The aim is to find the biaxial strain in the (0001) plane that brings the mean nearest-neighbour distance of C (P6_3/mmc) to 1.5274 Å within 0.0020 Å, using r2SCAN calculations performed in GPAW 26.7.0. The available runs are restricted to the settings -0.8, 0, +0.8 and +1.6 %.

A first calculation at +1.6 % gives 1.5586 Å. It is known that stretching a crystal usually moves its atoms apart. With the present value too high, the appropriate next setting is 0 %, and it gives 1.5370 Å.

A straight line through the last two runs reaches the target at about -0.71 %. The nearest available setting is -0.8 %, which gives 1.5263 Å. This lies within the tolerance, and the search is complete after three runs.